## Adjusting the biaxial strain in the (001) plane to reach a target mean nearest-neighbour distance in Ba2LuCu3O6 (P4/mmm)

A value of the biaxial strain in the (001) plane is looked for at which the mean nearest-neighbour distance of Ba2LuCu3O6 (P4/mmm) lies within 0.002 Å of 2.045 Å. The calculations are done in the unnamed plane-wave code with PBEsol. It should be kept in mind that runs are possible at -2.4, -1.6, -0.8 and 0 % and at no other settings.

The first run is made at 0 %, and a value of 2.055 Å is obtained. So far the result is too high. It is known that stretching a crystal usually moves its atoms apart. Accordingly, -1.6 % is tried next, and 2.034 Å is obtained. By a linear estimate through the last two points, about -0.76 % would be needed. The run is therefore made at -0.8 %, the nearest available setting, and gives 2.045 Å. This is within the tolerance, so the search is complete.